Target band gap among crystals that contain selenium

Candidates are taken from 13 crystals that contain selenium and calculated one by one with GPAW at the PBE level, until one has a band gap within 0.050 eV of 0.753 eV.

Table: volume per atom per candidate, from earlier calculations.

```
candidate	volume per atom (Å³)
MgMnSeS (Pmm2)	24.3
FeSeS (P2/m)	15.3
ZnPbSe2 (P3m1)	30.8
Cd2SeS (P4/mmm)	22.1
Al3Ga5Te2Se2S4 (P1)	27.3
PdPt2Se3 (Cmc2_1)	19.3
Cs4SnPbSe6 (Cm)	43.5
CuSeS (Pca2_1)	18.1
NaCrSe2 (R-3m)	21.0
TiPbSeO2 (P4/mmm)	16.9
Zn2CdSe2S (Cm)	24.1
NaSbSe2 (Fd-3m)	26.3
Be6Te5Se (Cm)	21.8
```

Trend used for selection, valid for crystals that contain selenium: a larger volume per atom usually goes with a larger band gap, according to earlier results.

The first candidate is TiPbSeO2. Its band gap is 0.000 eV.

The result falls short of the target. The next choice, NaSbSe2, has a larger volume per atom of 26.3 Å³ and gives 0.963 eV.

Fitting a straight line to the last two points gives a volume per atom of about 24.3 Å³. MgMnSeS, at 24.3 Å³, is the nearest match left. It yields 0.888 eV.

A straight line through the last two results puts the target at a volume per atom of about 20.7 Å³. Of the candidates left, NaCrSe2 comes nearest, at 21.0 Å³, and it gives 0.794 eV.

Search complete: this crystal meets 0.753 eV.